We search for the biaxial strain in the (001) plane that brings the band gap of SnSiO4 (Cmmm) to 3.43 eV, with a tolerance of 0.04 eV. Each run uses SCAN in VASP. Only the settings -3, -2, -1 and 0 % are available for runs.

At 0 %, the first calculation yields 2.95 eV.

The first result, taken at an end of the range, was too low. This leaves only one direction open. Running with -2 % gives 3.32 eV.

The linear estimate from the last two runs is about -2.6 %. We use the closest setting, -3 %, and get 3.51 eV.

Between the neighbouring settings -3 % and -2 % the result passes the target of 3.43 eV, yet neither falls within the tolerance. The closer one is -3 %, at 3.51 eV. By linear interpolation the target would be reached at about -2.6 %.